At what biaxial strain in the (001) plane does the band gap of NaBr (rock salt) reach 4.07 eV, within 0.01 eV? Calculations with PBE in FLEUR are used to answer this. Before these calculations, all structures had been relaxed with PBEsol. Calculations are available only at 0, +1.5, +3 and +4.5 %.

At 0 %, the first run yields 4.22 eV. Settings on only one side remain after the first run, at an extreme setting, returned a value that is too high. Running +1.5 % next gives 4.14 eV. The last two runs, joined by a straight line, point to about +2.8 %. At +3 %, the nearest available setting, the result is 4.07 eV. The result lies within the tolerance, so the search stops here.